Among 10 crystals of space group R3, I looked for one with an effective electron mass of 0.154 mₑ (within 0.010 mₑ), calculating candidates one by one with vdW-DF-cx in SIESTA. These values refer to structures relaxed beforehand with PBE. The band gap of each candidate is known from earlier calculations and is listed below.

```
candidate       band gap (eV)
ZnCdSn2O6                1.00
LuGaIn2O6                1.84
MgZn5O6                  1.22
CaZnSn2O6                1.86
YGaIn2O6                 1.93
AlGaIn2O6                1.87
Ba3MgZn2B3O9F3           3.90
ScGaIn2O6                2.16
Ba3Mg2ZnB3O9F3           4.06
MgZnSn2O6                1.79
```

The choice of the next candidate is guided by earlier results for crystals of space group R3, in which a larger band gap mostly coincided with a larger effective electron mass.

Starting with MgZn5O6, the result is 0.188 mₑ. The value is too high. Moving to a smaller band gap, the next candidate was ZnCdSn2O6, with 1.00 eV, and it gave 0.153 mₑ. This is the crystal in question, and the search ends after two runs.